Which of 11 crystals of space group I-42d has a density of 5.33 g/cm³, within 0.10 g/cm³? Density is calculated one candidate at a time with PBE in VASP 6.6.1. Mean atomic mass is known for all candidates and listed here:

```
candidate,mean atomic mass (u)
B2AsN,28
PbO2,80
Ga2PN,46
BP2,24
Ga2AsN,57
CdZnS2,60
SiS2,31
Hg,201
Ga2SbN,69
CdSnAs2,95
ZnSiP2,39
```

In earlier results for crystals of space group I-42d, the density is mostly higher when the mean atomic mass is higher. This is used to pick candidates.

First candidate: B2AsN, density 4.85 g/cm³. The value lies below the target, and a candidate with a higher mean atomic mass is taken: ZnSiP2 (39 u), which gives 3.34 g/cm³. Against the rule of thumb, ZnSiP2 lies further from the target. Mean atomic mass is not the whole story. Continuing. To raise the value, we try CdSnAs2, with a mean atomic mass of 95 u, which is higher. It returns 5.36 g/cm³. This crystal lies within tolerance of the target, and the search is complete.